The task is to find, among 12 crystals that contain bismuth, a crystal whose effective hole mass is 2.5 mₑ within 0.1 mₑ. Each candidate is calculated in turn with LDA, using VASP 6.6.1. The following table lists the band gap of the candidates, as found in earlier calculations.

| candidate | band gap (eV) |
|---|---|
| Na2Bi2Se3S (Imm2) | 0.54 |
| CaLiBi (half-Heusler) | 1.44 |
| Li2Bi2Se3S (Imm2) | 0.42 |
| Sr2TaBiO6 (I4/m) | 2.48 |
| Al3BiO6 (R3) | 2.66 |
| La2AlBiO6 (C2/m) | 2.31 |
| ScBiSb2Te6 (Pm) | 0.34 |
| SnPbBi2O6 (R3) | 2.04 |
| NaNbBi2O6 (P4mm) | 0.96 |
| Bi2Sb2Te2Se3S (R3m) | 0.34 |
| BaBiClO2 (Cmcm) | 3.25 |
| TaPb2BiO6 (I4/m) | 1.15 |

Earlier results for crystals that contain bismuth show that those with a larger band gap mostly have a larger effective hole mass. We use this to guide the choice.

Starting with NaNbBi2O6, the calculation gives 1.0 mₑ. The result is below the target. The next candidate should have a larger band gap, and Al3BiO6, at 2.66 eV, gives 1.6 mₑ. The target has not been reached, and so the next choice is BaBiClO2, with a larger band gap (3.25 eV). This gives 2.5 mₑ. So this is the crystal we were seeking, and no further candidates need be examined.